Which of 12 crystals that contain caesium has an elastic constant C33 of 38 GPa, within 2 GPa? Candidates are calculated one by one with PET-OMat-S in UPET 0.3.1.

Known from earlier calculations, the mean nearest-neighbour distance values of the candidates are as follows.

| candidate | structure | mean nearest-neighbour distance (Å) |
|---|---|---|
| CsYBr2Cl2 | R3m | 2.923 |
| CsZn4AsN2 | P4/mmm | 2.345 |
| Cs4NbBiBr12 | R-3m | 2.937 |
| Cs2NiBrCl5 | I4mm | 2.595 |
| Cs4CuRhC4 | P-3m1 | 2.245 |
| CsFeMoP2 | I-4m2 | 2.637 |
| Cs2CdPbBr2Cl4 | P4/mmm | 2.971 |
| CsNaSnN2 | P-4m2 | 2.447 |
| CsMg4P3 | P4/mmm | 2.734 |
| Cs5Cd2As3 | I4/mmm | 3.420 |
| Cs6AsP | P-6m2 | 3.689 |
| CsV2P2 | I4/mmm | 2.647 |

Earlier results for crystals that contain caesium show that a larger mean nearest-neighbour distance mostly goes with a lower elastic constant C33. This guides the choice.

To begin, Cs6AsP was calculated. It gives 23 GPa. Too low. A crystal with a smaller mean nearest-neighbour distance comes next: Cs5Cd2As3, at 3.420 Å. It gives 34 GPa. The last result is below the target, so the search moves to a smaller mean nearest-neighbour distance. Cs2CdPbBr2Cl4, with 2.971 Å, gives 44 GPa. The search ends without a match. Judging by the results so far and the rule behind the search, the wanted crystal should have a mean nearest-neighbour distance between 2.971 Å and 3.420 Å. None of the untried candidates falls in that range. The closest result was that of Cs5Cd2As3, at 34 GPa.